The aim of this search is to find the share of Br replaced by Cl at which the density of Zn2PBr (P3m1) reaches 4.10 g/cm³, within 0.03 g/cm³. Each run is a PBE+D3(BJ) calculation in VASP 6.6.1. The set of settings for which runs can be carried out is fixed to 0, 33.3, 66.7 and 100 %.

A first run is made at 66.7 %. It gives 3.90 g/cm³. The result lies below the target. With only one run, the direction is not yet known, so the next run is placed at 0 %. It gives 4.28 g/cm³. The last two results define a straight line that reaches the target at about 32 %. Since the closest setting available is 33.3 %, the next run uses it and gives 4.09 g/cm³. This result is within the tolerance, so the search ends here.

All of the runs from the steps above are collected here in the order they were carried out.

| share replaced (%) | density (g/cm³) |
|---|---|
| 66.7 | 3.90 |
| 0 | 4.28 |
| 33.3 | 4.09 |